To identify which of 10 crystals of two elements has a mean nearest-neighbour distance of 2.02 Å within 0.03 Å, we compute the mean nearest-neighbour distance of individual candidates sequentially with PBE in GPAW 26.7.0. For every candidate, the mean atomic mass is available beforehand and is summarized in the table.

```
candidate          mean atomic mass (u)
AlN (zinc blende)                  20.5
SnSe (NiAs type)                   98.8
InC (rock salt)                    63.4
Ru2Si (P6_3/mmc)                   76.7
TaGe2 (Pnma)                      108.7
Si3Sb4 (P6_3/m)                    81.6
GaMo2 (P6_3/mmc)                   87.2
SnS2 (I-42d)                       60.9
RbC8 (Fddd)                        20.2
FeTe2 (Pa-3)                      103.7
```

For crystals of two elements, prior data suggest that the mean atomic mass and the mean nearest-neighbour distance rise together: a higher mean atomic mass mostly coincides with a larger mean nearest-neighbour distance. This relation is used to guide the search.

1. The search starts with SnSe, which gives 3.05 Å.
2. The result being too high, the search proceeds to RbC8, whose mean atomic mass of 20.2 u is lower. It returns 1.63 Å.
3. The result being too low, the search proceeds to SnS2, whose mean atomic mass of 60.9 u is higher. It returns 2.43 Å.
4. This result is too high, so a crystal with a lower mean atomic mass is chosen next: AlN, with a mean atomic mass of 20.5 u. It gives 1.91 Å.

The search thus closes without a result. Within the framework of the guiding rule, the results indicate that the wanted crystal should have a mean atomic mass from 20.5 u to 60.9 u, a range that contains none of the untried candidates. The closest result, obtained for AlN, was 1.91 Å.